To find which of 11 crystals of space group P3m1 reaches a transverse speed of sound of 3.66 km/s within 0.09 km/s, the candidates are calculated one by one with PET-MAD-S 1.6 in UPET.

For each candidate, the volume per atom is already known from earlier calculations and is given in the following table.

```
candidate,volume per atom (Å³)
ZrTa5CN5,10.932
Ga3SbPN,19.641
Zn2TeSe,25.628
MgCuSe2,23.308
TiAl2Pt,15.622
Hf2TaNbN4,11.041
Zn4SeS3,20.361
ScAl2GaN4,11.621
Zr3WMo2N6,11.226
MgCdHgTe3,34.824
AlWCN,11.724
```

Within crystals of space group P3m1, earlier results show that the transverse speed of sound is mostly lower where the volume per atom is larger. This tendency guides the selection. With MgCdHgTe3 as the first candidate, the result is 1.30 km/s. Since the value is too low, a crystal with a smaller volume per atom is chosen next. This is TiAl2Pt, with 15.622 Å³, and it gives 2.64 km/s. The result is too low, so the next candidate should have a smaller volume per atom: ZrTa5CN5, at 10.932 Å³, which gives 3.62 km/s. This crystal is therefore the one that was sought.